## Finding a crystal with a set band gap among sheets that contain sulfur

The question for this entry: which of 12 sheets that contain sulfur has a band gap of 2.02 eV, within 0.10 eV? We calculate the band gap with r2SCAN+D3(BJ) in GPAW 26.7.0, one candidate at a time. The following table collects the mean nearest-neighbour distance of the candidates from earlier calculations.

| candidate | form | mean nearest-neighbour distance (Å) |
|---|---|---|
| Al2SeS | parallel, Se over Al | 2.3777 |
| ReWS4 | 2 layers | 2.3816 |
| SiS2 | 4 layers | 2.1503 |
| PdPtTeS | single layer | 2.4564 |
| Ga4Se3S | single layer | 2.4114 |
| ZnPS3 | 2 layers | 2.1340 |
| Hf2SeS3 | 3 layers | 2.5595 |
| NbWTe2S2 | single layer | 2.5226 |
| PtSnS4 | single layer | 2.4227 |
| Ga4TeSeS2 | 2 layers | 2.4279 |
| SnS2 | 3 layers | 2.5678 |
| Hf3SeS5 | 2 layers | 2.5547 |

Earlier results for sheets that contain sulfur show that those with a larger mean nearest-neighbour distance mostly have a smaller band gap. We use this to guide the choice among the candidates. First up is Hf3SeS5, with a result of 1.44 eV. Since we fell short, we look for a smaller mean nearest-neighbour distance. PdPtTeS, at 2.4564 Å, gives 0.00 eV. The result for PdPtTeS moved away from the target, against the rule of thumb, so the mean nearest-neighbour distance is not all that counts. We carry on with the search. To bring the value up we choose a smaller mean nearest-neighbour distance: ZnPS3 has 2.1340 Å and gives 2.63 eV. Too high. The next candidate is SiS2, with a larger mean nearest-neighbour distance of 2.1503 Å, and it gives 1.95 eV. That is within the tolerance, so this is the crystal we were looking for.